**Dependence of the maximum zone-centre vibration frequency of AlNi (CsCl type) on the share of Al replaced by In**

The question here is which share of Al replaced by In gives AlNi (CsCl type) a maximum zone-centre vibration frequency of 326 cm⁻¹, within 7 cm⁻¹. It is answered by a series of PET-OMAD-S calculations in UPET 0.3.1. Calculations are available only at the settings 0, 33.3, 66.7 and 100 %.

Starting at 33.3 %, the calculation produces 309 cm⁻¹. A second point is needed, as the value is too low but one run cannot show which way to go. At 100 %, the result is 181 cm⁻¹. The last step went in the wrong direction, so the next run is made on the other side, at 0 %. It gives 329 cm⁻¹. That result is within the tolerance, and the search is complete after three runs. If the results are interpolated, the setting that gives exactly 326 cm⁻¹ is about 5.0 %.